From 14 crystals of space group I4/mmm, a crystal is to be identified whose mean nearest-neighbour distance is 3.29 Å, within 0.03 Å. The mean nearest-neighbour distance is obtained one candidate at a time from SCAN calculations in VASP.

The table below lists the mean atomic mass of each candidate, which is already known.

| candidate | mean atomic mass (u) |
|---|---|
| Ta2PbBi2O9 | 81 |
| Ba2TiO4 | 55 |
| Ta2O5 | 63 |
| RbNi2As2 | 71 |
| CaAu2Si2 | 98 |
| CaFe2As2 | 60 |
| SrPd2Ge2 | 89 |
| Sn | 119 |
| NbSi2 | 50 |
| Sn4PbS5 | 84 |
| Ba2ZrO4 | 61 |
| Sr4Sb2O | 87 |
| Nb2W2Mo | 130 |
| Ba2HfO4 | 74 |

Among crystals of space group I4/mmm, a higher mean atomic mass has in earlier results mostly gone with a larger mean nearest-neighbour distance, and the search is guided accordingly.

The search begins with RbNi2As2. Its mean nearest-neighbour distance is calculated to be 2.55 Å. As the value falls short of the target, the next candidate should have a higher mean atomic mass. This is Sn, at 119 u, which gives 3.28 Å. As this agrees with the target value of 3.29 Å within the tolerance, this crystal is the one sought.